For Al4GaAs5 (R3m), we look for the strain along [0001] under uniaxial stress that gives a volume per atom of 23.68 Å³ within 0.04 Å³. The volume per atom is calculated with PET-OMat-S, using UPET. Only the following settings can be used in a run: -1.2, 0, +1.2 and +2.4 %.

We start at +2.4 %. The result is 23.97 Å³. At this point the result is too high. It is known that stretching a crystal usually gives it more volume. Applying this, the next setting is +1.2 %, and the run gives 23.78 Å³. The direction was right, but the step was too small. A run at 0 %, further in the same direction, gives 23.60 Å³. Here the search stops without success. The closest result is 23.60 Å³, from 0 %. It is one of two neighbouring settings, 0 % and +1.2 %, whose results lie on either side of the target of 23.68 Å³. Neither is within the tolerance. A straight line between these two results meets the target at about +0.5 %.

The table below lists all runs described above, in the order in which they were made.

```
strain (%)  volume per atom (Å³)
2.4                        23.97
1.2                        23.78
0                          23.60
```